We seek the shear strain between [010] and [100] that brings the mean nearest-neighbour distance of FeCoNiPt (Pmmm) to 2.52 Å, within 0.01 Å, using PBEsol calculations in VASP. Only the settings 0, +1.5, +3 and +4.5 % are available for calculation.

First run, at 0 %: 2.54 Å. Since the first run already sat at an end of the range and came out too high, every remaining candidate lies on one side of it. Next: +1.5 %. Result: 2.52 Å. That meets the target of 2.52 Å within the tolerance, so no further run is needed.